Calculations with PBE in VASP are used to determine the biaxial strain in the (010) plane at which Fe3Ni2AgPt6 (C2/m) has a volume per atom of 13.95 Å³, to within 0.04 Å³. Calculations are available only at the following settings: -2.4, -1.2, 0, +1.2 and +2.4 %.

The first run, at -1.2 %, gives 14.12 Å³.

The current value is too high, and the physics offers a clear guide here: stretching a crystal usually gives it more volume. Following this, the search turns to -2.4 %, where the value is 13.96 Å³.

With the result now inside the tolerance, the search ends. It required two runs in all.